Among 14 sheets that contain zirconium, the search looks for one with a band gap of 0.99 eV, within 0.06 eV. Each candidate is calculated separately with PBE+D3(BJ) in VASP 6.6.1. Earlier calculations provide the mean nearest-neighbour distance for the candidates as follows.

| candidate | form | mean nearest-neighbour distance (Å) |
|---|---|---|
| ZrSnN2Cl2 | single layer | 2.3165 |
| Zr2Hf2Te3Se5 | 2 layers | 2.7196 |
| ZrHfSeS3 | single layer | 2.5631 |
| ZrTiSe4 | 3 layers | 2.5871 |
| ZrS2 | 3 layers | 2.5586 |
| Zr2BrN2Cl | 3 layers | 2.3632 |
| ZrPCl | 2 layers | 2.5793 |
| ZrHfSeS5 | 2 layers | 2.3810 |
| ZrHfVTe6 | 2 layers | 2.7983 |
| ZrHfTeO3 | 2 layers | 2.1759 |
| ZrHfP2Cl2 | single layer | 2.5623 |
| ZrTiSn2Se8 | single layer | 2.6461 |
| ZrTiAs2Br2 | 2 layers | 2.5868 |
| ZrPdWS6 | single layer | 2.4052 |

The choice of candidate follows a trend from earlier results for sheets that contain zirconium: where the mean nearest-neighbour distance is larger, the band gap is mostly smaller.

1. For ZrPdWS6, the first candidate, the result is 0.00 eV.
2. The result is too low, so the next candidate has a smaller mean nearest-neighbour distance: ZrHfTeO3, with 2.1759 Å. It gives 0.97 eV.

This crystal is the one that was looked for, and the search ends after two runs.